The volume per atom of Cu2ZnSnSe4 (I-42m) should come to 22.610 Å³, within 0.030 Å³. The question is which biaxial strain in the (001) plane achieves this. Runs with PBEsol in GPAW 26.7.0 are used to find out. Settings are fixed in advance. They are -1.6, -0.8, 0, +0.8 and +1.6 %, and runs are possible at these only.

At +1.6 %, the first calculation gives 22.971 Å³.
So far the result is too high. Since stretching a crystal usually gives it more volume, the search moves to 0 %. That run gives 22.726 Å³.
The last two runs define a straight line. It meets the target near -0.76 %. The run is made at -0.8 %, the nearest setting, and gives 22.593 Å³.
The target is met. The search ends here, after three runs.